### Searching crystals of space group Pm for a given effective hole mass

Calculations with LDA, run in CP2K, are made one candidate at a time to find which of 11 crystals of space group Pm reaches an effective hole mass of 1.455 mₑ, within 0.050 mₑ. The crystal structures had been relaxed with r2SCAN before these calculations.

The table lists the band gap of each candidate, taken from earlier calculations.

| candidate | band gap (eV) |
|---|---|
| Sc4AlIn3N8 | 1.0 |
| Bi4I3BrO4 | 1.6 |
| ScGaIn2N4 | 1.0 |
| Sc3Al3GaBN8 | 2.4 |
| MgZn5TeSe3S2 | 0.6 |
| ScIn3N4 | 0.7 |
| Mg5ZnTeSe3S2 | 1.3 |
| Sc3Al3B2N8 | 2.0 |
| Sc4GaIn3N8 | 0.9 |
| Ga3In2B3N8 | 0.6 |
| AlIn3N4 | 0.4 |

The choice here is guided by earlier results for crystals of space group Pm: a larger band gap mostly comes with a larger effective hole mass.

First in line is Sc4GaIn3N8, with a calculated value of 0.520 mₑ. Too low. A larger band gap should help, so Sc3Al3B2N8 (2.0 eV) comes next and yields 1.440 mₑ. This crystal meets the target within the tolerance, which ends the search after two runs.